# NaSc3HgSb4 (P-43m): adjusting share of Sb replaced by As to reach a set density

The question was at which share of Sb replaced by As the density of NaSc3HgSb4 (P-43m) reaches 4.392 g/cm³, within 0.010 g/cm³. We answered it with PBE calculations in the unnamed code. Calculations could be set up at 0, 25, 50, 75 and 100 % and at no other settings.

Starting at 75 %, we obtained 4.487 g/cm³. The value was above the target. Since the direction was not yet known, we tried 50 % next and got 4.551 g/cm³.

The step had gone in the wrong direction, so we tried 100 % on the other side. The result was 4.397 g/cm³. This was within the tolerance, so the search ended after three runs.

All runs described above are listed below in the order in which they were made.

| share replaced (%) | density (g/cm³) |
|---|---|
| 75 | 4.487 |
| 50 | 4.551 |
| 100 | 4.397 |